Finding a crystal with the wanted maximum gap near the Fermi level among point defects in crystals that contain tin

Which of these 16 point defects in crystals that contain tin reaches a maximum gap near the Fermi level of 1.76 eV, within 0.09 eV? We find out by running PBEsol in VASP on one candidate after another.

From earlier calculations we already know the distance to the site's neighbours of each candidate:

```
candidate   crystal structure                             defect  mean distance to neighbours (Å)
Si2GeSnO8                Immm         Ga-doped, cell of 48 atoms                             1.94
Cu2ZnSnS4                 I-4         Na-doped, cell of 32 atoms                             2.57
GeSnSb4Te8                  –  As-doped, sheet, cell of 28 atoms                             2.90
Ag2SnPbSe4                I-4         Bi-doped, cell of 32 atoms                             2.81
Si5SnN8                    Pm         Se-doped, cell of 28 atoms                             2.32
Ge5SnN8                  R-3m          O-doped, cell of 28 atoms                             2.12
BaAg2SnS4                I222         Sb-doped, cell of 32 atoms                             2.51
HfSi2SnO8               I-4m2         In-doped, cell of 36 atoms                             1.96
MgCdSn2P4                 I-4         Ag-doped, cell of 32 atoms                             2.46
NaSnN                  P6_3mc         Sb-doped, cell of 24 atoms                             2.15
Hf2CoAuSn2                R3m         Ni-doped, cell of 24 atoms                             2.64
BaSnO3       cubic perovskite         Ni-doped, cell of 35 atoms                             1.96
ZrNiSn           half-Heusler                           12.5% Cu                             2.67
NaSn2BiO6                  R3         Ga-doped, cell of 30 atoms                             2.04
SnSiO4                P-42_1m         Ge-doped, cell of 24 atoms                             1.92
Cu2ZnSnSe4              I-42m         Al-doped, cell of 32 atoms                             2.43
```

Earlier results give a guide for point defects in crystals that contain tin: when the distance to the site's neighbours is larger, the maximum gap near the Fermi level is mostly smaller.

The first candidate, O-doped Ge5SnN8, comes out at 0.83 eV. Since the result is below the target, we pick Ge-doped SnSiO4, with a smaller distance to the site's neighbours of 1.92 Å. Result: 2.16 eV. The value is too high. Going to a larger distance to the site's neighbours, the next candidate is Ga-doped NaSn2BiO6 at 2.04 Å, giving 1.77 eV. Ga-doped NaSn2BiO6 meets the target with 1.77 eV, after three runs in total.